Which of the crystals of space group P2 that contain oxygen has the wanted longitudinal speed of sound

Which of 9 crystals of space group P2 that contain oxygen has a longitudinal speed of sound of 5.788 km/s, within 0.020 km/s? The longitudinal speed of sound is calculated for one candidate at a time with MACE-MPA-0 in MACE 0.3.16.

The table lists the volume per atom of every candidate, taken from earlier calculations.

| candidate | volume per atom (Å³) |
|---|---|
| Y2TaNbO8 | 12.7 |
| Zr3HfO8 | 12.9 |
| YTaNbInO8 | 12.9 |
| Zr2TiSi3O12 | 16.3 |
| ZrHfSn2O8 | 12.5 |
| LuScTaNbO8 | 12.4 |
| Hf2TiNbO8 | 13.5 |
| Hf2TiTaO8 | 13.4 |
| Ba2ZnHgO4 | 19.3 |

Within crystals of space group P2 that contain oxygen, earlier results link a larger volume per atom to a lower longitudinal speed of sound in most cases. This points the search to the next candidate.

First comes YTaNbInO8, whose longitudinal speed of sound is 5.537 km/s. The result is below the target. We turn to LuScTaNbO8, whose volume per atom is smaller at 12.4 Å³, and obtain 5.800 km/s. This crystal is therefore the one sought, and the search ends after two runs.